The question is which biaxial strain in the (010) plane brings the volume per atom of BaZrS3 (Pnma) to 25.0 Å³, within 0.1 Å³. Calculations with PBEsol in VASP answer it. Runs are possible only at -3, -1.5, 0, +1.5 and +3 %.

Starting at -1.5 % yields 24.0 Å³. So far the result is too low. Since stretching a crystal usually gives it more volume, the next setting is +1.5 %. It gave 25.0 Å³. This matches the target within the tolerance. The search ends here.